Which of these 10 crystals of four elements has a minimum direct gap of 3.17 eV, within 0.10 eV? Each candidate is calculated in turn, with PBE in GPAW 26.7.0. Before these calculations, the structures were relaxed with PBEsol.

Known beforehand: the mean atomic mass of every candidate.

\begin{tabular}{lrr}
\hline
candidate & structure & mean atomic mass (u) \\
\hline
AlGaSbP & Pmm2 & 62.4 \\
Sr2ScNbO6 & Amm2 & 40.9 \\
Cd3TeSeS & Imm2 & 96.0 \\
LuAl2GaO6 & R3 & 39.5 \\
SiGeSn2N4 & Pmc2\_1 & 49.3 \\
TaNb2BiO10 & P-4 & 52.6 \\
LaTaSi2O8 & I-4m2 & 42.0 \\
Li3TaNb2O9 & Cm & 35.4 \\
TaCu3Te3Se & R3m & 104.2 \\
Na2TaNbO6 & P4/mmm & 41.6 \\
\hline
\end{tabular}

Earlier data on crystals of four elements help here. Those with a higher mean atomic mass tend to have a smaller minimum direct gap. So the mean atomic mass points to the next candidate. The search begins with Sr2ScNbO6, whose minimum direct gap is 1.74 eV. The value falls short. The choice moves to a lower mean atomic mass: Li3TaNb2O9, at 35.4 u. It gives 3.09 eV. This is the crystal that was sought.